### Screening crystals of space group Pca2_1 by maximum zone-centre phonon frequency without LO shift

The task is to find, among 9 crystals of space group Pca2_1, one with a maximum zone-centre phonon frequency without LO shift of 744.69 cm⁻¹ within 20.00 cm⁻¹. Candidates are calculated one after another using PBEsol in VASP 6.6.1.

The table below lists the mean nearest-neighbour distance of every candidate, taken from earlier calculations.

| candidate | mean nearest-neighbour distance (Å) |
|---|---|
| IrSbSe | 2.547 |
| ZrO2 | 2.068 |
| ZrS2 | 2.515 |
| IrSbS | 2.441 |
| HfSe2 | 2.619 |
| ZrSe2 | 2.634 |
| IrSbTe | 2.646 |
| HfS2 | 2.500 |
| HfO2 | 2.054 |

To guide the choice, we rely on earlier results for crystals of space group Pca2_1: where the mean nearest-neighbour distance is larger, the maximum zone-centre phonon frequency without LO shift is mostly lower.

1. The first candidate is HfS2, whose maximum zone-centre phonon frequency without LO shift comes out at 383.33 cm⁻¹.
2. Too low. A smaller mean nearest-neighbour distance should help, so HfO2 is next, with a mean nearest-neighbour distance of 2.054 Å. It gives 736.33 cm⁻¹.

This crystal meets the requirement, so no further candidates need to be checked.